The question is which of 10 crystals of space group Cmmm has a mean nearest-neighbour distance of 1.9239 Å, within 0.0300 Å. The mean nearest-neighbour distance is calculated for one candidate at a time with PBEsol in VASP. The mean atomic mass is already known for every candidate and is listed below.

\begin{tabular}{lr}
\hline
candidate & mean atomic mass (u) \\
\hline
AgAsF4 & 43.13 \\
ZrPb2O & 130.41 \\
Ti2CN & 30.44 \\
TaAg & 144.41 \\
YScGaN3 & 40.93 \\
Cd3SnSe4 & 96.48 \\
AgMo & 101.91 \\
Al4CuAgPt2 & 83.69 \\
Nb2O5 & 37.97 \\
MgBeC4 & 13.56 \\
\hline
\end{tabular}

Since earlier results for crystals of space group Cmmm show that a higher mean atomic mass mostly comes with a larger mean nearest-neighbour distance, that relation is used to decide which candidate to try.

Starting with TaAg, the calculation gives 2.7211 Å. The result is too high, so a crystal whose mean atomic mass is lower comes next. That is AgAsF4 (43.13 u), which gives 2.0951 Å. Drawing a straight line through the two most recent results suggests a mean atomic mass near 15.43 u, so the next candidate is MgBeC4, with 13.56 u, which yields 1.4913 Å. Following a linear estimate based on the last two results, a mean atomic mass near 34.75 u should hit the target. Among the candidates left, Nb2O5 (37.97 u) is nearest and gives 1.9293 Å. Since this meets the target value 1.9239 Å, the search is finished.